**Si7SnC8 (R3m): choice of biaxial strain in the (0001) plane for a target volume per atom**

r2SCAN calculations in VASP are used to find the biaxial strain in the (0001) plane that gives Si7SnC8 (R3m) a volume per atom of 11.40 Å³. A result within 0.03 Å³ counts as a match. The settings that can be computed are -1, 0, +1 and +2 %.

First run: 11.00 Å³ at 0 %.

A value that is too low calls for a change of setting. It is known that stretching a crystal usually gives it more volume. This points to +2 %. With +2 %, the value is 11.40 Å³.

That is within the allowed distance from 11.40 Å³. The search is complete.